Tuning the density of states near the Fermi level of YSc (WC type) by strain along [0001] under uniaxial stress

We seek the strain along [0001] under uniaxial stress for which the density of states near the Fermi level of YSc (WC type) equals 1.75 states/eV per atom within 0.01 states/eV per atom. The calculations are done with rSCAN using GPAW 26.7.0. All calculations start from structures that PBEsol had already relaxed. Runs were possible only at the settings -0.75, 0, +0.75 and +1.5 %.

The starting point is 0 %. It gives 1.79 states/eV per atom. The value exceeds the target. A second run at +1.5 % is needed to find the direction. It yields 1.86 states/eV per atom.

A linear estimate from the last two points puts the target near -0.86 %. We run at -0.75 %, the closest setting available. The result is 1.75 states/eV per atom. The tolerance is met, and the search stops after three runs.